The aim was to identify the pressure at which Ti3WO8 (P2/m) has a density of 5.956 g/cm³, within 0.009 g/cm³. To this end, PBEsol calculations were carried out with VASP. The search is limited to the values 0, 2.5, 5 and 7.5 GPa, at which calculations can be performed.

At 7.5 GPa, a value of 6.135 g/cm³ was obtained.

The value obtained so far was too high. Since pressure raises the density, the search moved to 2.5 GPa, which gave 6.017 g/cm³.

A linear estimate from the previous two runs suggests −0.1 GPa. Accordingly, 0 GPa was chosen as the nearest available setting, yielding 5.953 g/cm³.

With this value, the target is reproduced within the tolerance, and the search was terminated.